To see where the maximum zone-centre phonon frequency without LO shift of CdCO3 (R-3c) comes to 1362 cm⁻¹ within 1 cm⁻¹, I varied the biaxial strain in the (10-10) plane and calculated each case with PBE in VASP 6.6.1. Runs are possible only at -3.6, -2.4, -1.2 and 0 %.

At 0 %, the first result was 1354 cm⁻¹. The value from my first run was too low, and that run had used the last setting available in that direction. That left one side only, so I tried −2.4 % and got 1370 cm⁻¹. From a linear estimate based on the last two results, the target should lie near −1.2 %. I ran the closest available setting, −1.2 %, and got 1362 cm⁻¹. This is close enough to 1362 cm⁻¹, and the search ended with that run.